This memo reports a search for the biaxial strain in the (001) plane at which Mo2Se3S (Pmn2_1) has a minimum direct gap of 1.075 eV, to within 0.007 eV. All runs use rev-vdW-DF2 in VASP. Only the following settings can be checked: -2.4, -1.6, -0.8 and 0 %.

Starting at 0 % yields 1.173 eV.

The first run used the setting at one end of the range, and its value came out too high. Only settings on one side remain, so -1.6 % is next. It gives 1.079 eV.

Since this is within tolerance, the search ends after two runs.